Here we look for the strain along [010] under uniaxial stress at which the density of RuAs2 (Pnnm) equals 8.45 g/cm³, within 0.01 g/cm³, based on PBEsol calculations in VASP 6.6.1. Runs are available only at the following settings: -1.5, -0.75, 0, +0.75 and +1.5 %.

At -0.75 %, the starting point, the result is 8.42 g/cm³. The value so far is too low. Since stretching a crystal usually lowers its density, the next setting to try is -1.5 %, and it gives 8.46 g/cm³.

At -1.5 % the value is 8.46 g/cm³, which meets the target of 8.45 g/cm³. This took two runs in all. An interpolation between the runs puts the point of exactly 8.45 g/cm³ at about -1.312 %.